## Share of Na replaced by Li as a control parameter for the band gap of NaRhO2 (R-3m)

This section describes a search for the share of Na replaced by Li that brings the band gap of NaRhO2 (R-3m) to 3.044 eV, with a tolerance of 0.010 eV. All runs use HSE06@PBE in GPAW. Relaxed structures from PBEsol served as input for the calculations reported here. The available settings are limited to 0, 33.3, 66.7 and 100 %, and no runs are possible at other values.

A first calculation at 66.7 % yields 3.148 eV. As the value exceeds the target and the direction of change is not yet known, a further run at 100 % is carried out. It yields 3.260 eV. A straight line through the last two runs reaches the target at about 36 %. The nearest available setting, 33.3 %, is used next and gives 3.084 eV. Moving on in the same direction, a run at 0 % is made, giving 3.050 eV. This result is accepted as within the tolerance, and the search is concluded.